Using VASP and PBE, the density of 14 crystals of space group P-6m2 is calculated one candidate at a time until a value of 12.39 g/cm³ within 0.30 g/cm³ is found.

The table below lists the known mean atomic mass of each candidate.

```
candidate	mean atomic mass (u)
Sc2AlF3	28.98
Ta2Bi2O	159.17
Nb3Si2O	58.48
Mg2AuW	107.36
ZrCl5	44.75
GaSi2	41.96
Sn2TeS	99.27
Ga5N	60.44
GaHgS	100.79
SrCl2	52.84
CaGe4N	57.43
KPrI4	114.60
Sn5H	99.09
InO2	48.94
```

Earlier results for crystals of space group P-6m2 show that those with a higher mean atomic mass mostly have a higher density. For crystals of space group P-6m2, this is used to guide the choice.

For Sn2TeS, the first candidate, a density of 5.64 g/cm³ is obtained.

As the last value lies below the target, Ta2Bi2O, with a higher mean atomic mass of 159.17 u, follows. It yields 12.29 g/cm³.

The target of 12.39 g/cm³ is met, so this is the crystal that was looked for.